The aim is to find the biaxial strain in the (0001) plane at which ZrHf2MoN4 (P3m1) has a density of 11.08 g/cm³, to within 0.03 g/cm³. Calculations were performed with PBEsol using the unnamed plane-wave code. Calculations are available only at the following settings: -2, -1, 0, +1 and +2 %.

At 0 %, the initial calculation yields 10.93 g/cm³.

As stretching a crystal usually lowers its density, and the value obtained so far was too low, the search continued with -1 %. The result was 11.08 g/cm³.

The search therefore ends, having required two runs in total.